The aim of this search is to find the share of Bi replaced by Sb at which the lattice parameter a of Bi2TeO2 (I4/mmm) reaches 3.9773 Å, within 0.0020 Å. The question is answered with r2SCAN calculations in the unnamed plane-wave code. For this question, the available settings are 0, 5.56, 10 and 25 %. Runs at any setting in between cannot be made.

As a starting point, a run at 5.56 % yields 3.9819 Å. The result so far is too high, but with only one point the direction of change is not yet known. A second run at 0 % gives 3.9885 Å. By a linear estimate from the two most recent runs, the target lies at about 9.4 %. The calculation at the nearest available setting, 10 %, gives 3.9770 Å. With this result the target of 3.9773 Å is met within the tolerance, and the search ends.